Finding the pressure that gives CdSe (wurtzite) the wanted maximum zone-centre phonon frequency without LO shift

What we want is the pressure at which CdSe (wurtzite) has a maximum zone-centre phonon frequency without LO shift of 191.1 cm⁻¹, give or take 0.8 cm⁻¹. To find it, we run PBEsol calculations in VASP. Our options for the calculation are 0, 1, 2 and 3 GPa. Any answer has to be one of these.

First we try 0 GPa, which gives 184.8 cm⁻¹.

Because the first run used an extreme setting and undershot, every remaining candidate lies on the same side. Next up is 1 GPa, and it comes out at 190.6 cm⁻¹.

And that does it. At 1 GPa the value is 190.6 cm⁻¹, close enough to 191.1 cm⁻¹, and it took two runs.